At which pressure does the elastic constant C11 of AlCuO2 (R-3m) reach 298.29 GPa, within 3.00 GPa? Calculations with PET-OMAD-S in UPET answer this. The data set covers 0, 2, 4, 6 and 8 GPa and no other settings.

At 0 GPa, the first run gives 293.45 GPa. The first run used a setting at one end of the range. Its result was too low. Only settings on one side are left. The next run uses 4 GPa and gives 318.33 GPa. Since the target lies between the runs at 0 GPa and 4 GPa, we try 2 GPa. The result is 306.52 GPa. There is no setting within the tolerance. The target, 298.29 GPa, lies between the results for 0 GPa and 2 GPa. No other setting falls between these two. Of the two, 0 GPa is closer, with 293.45 GPa. A linear estimate for the target is about 0.7 GPa.